On the biaxial strain in the (100) plane required for a given density in BaB2S4 (Cc)

Using Quantum ESPRESSO 7.5 and PBEsol, a series of runs was performed on BaB2S4 (Cc) to locate the biaxial strain in the (100) plane at which its density equals 3.32 g/cm³ within 0.01 g/cm³. Calculations are available only at -1.2, 0, +1.2 and +2.4 %.

A first calculation at 0 % gives a value of 3.29 g/cm³. So far the value is too low. It is known that stretching a crystal usually lowers its density. The search therefore continues with -1.2 %, and the result is 3.32 g/cm³. The result is within the tolerance, so no further runs are needed. The search required two runs in total.